Volume per atom as a selection criterion for crystals of two elements

A volume per atom of 28.42 Å³, within 1.00 Å³, is the target of this search among 9 crystals of two elements. For each candidate, the volume per atom is obtained from a separate PET-MAD-S 1.6+D3(BJ) calculation in UPET.

The candidates are listed below together with their mean atomic mass, which is known beforehand.

| candidate | structure | mean atomic mass (u) |
|---|---|---|
| K2Se | antifluorite | 52 |
| AlN | rock salt | 20 |
| SnSe2 | Ibam | 92 |
| CsBr | CsCl type | 106 |
| LaCl3 | P6_3/m | 61 |
| SiC | P3m1 | 20 |
| SiSe2 | Ibam | 62 |
| CuI | P3m1 | 95 |
| SrTe | rock salt | 108 |

For crystals of two elements, it is known from earlier results that a higher mean atomic mass is mostly accompanied by a larger volume per atom. This trend is used to select the next candidate.

For LaCl3, the first candidate, the calculated volume per atom is 26.34 Å³.

A higher mean atomic mass is sought in the next candidate because the last result lies below the target. This leads to SiSe2, with 62 u, which gives 28.08 Å³.

With this result inside the tolerance, the crystal is identified as the one sought, after two runs.